### Finding the biaxial strain in the (0001) plane at which Sc2GaN3 (P-3m1) reaches a target in-plane stress

To find the biaxial strain in the (0001) plane at which the in-plane stress of Sc2GaN3 (P-3m1) is 4.6 GPa, within 0.5 GPa, I ran a series of calculations with PET-OMAD-S in UPET 0.3.1. I should add that I can only run the calculations at -1, -0.5, +0.5 and +1 % and at nothing in between.

To begin with I tried -1 %, which gave -5.1 GPa. Since the value was too low and more stretching needs more tensile stress, the sensible next step was -0.5 %. It gave -2.5 GPa.

From a linear estimate based on the last two runs, the target should lie near +0.87 %, so I went to the nearest available setting, +1 %, and got 4.5 GPa. Since this lies within the tolerance, the search was complete after three runs.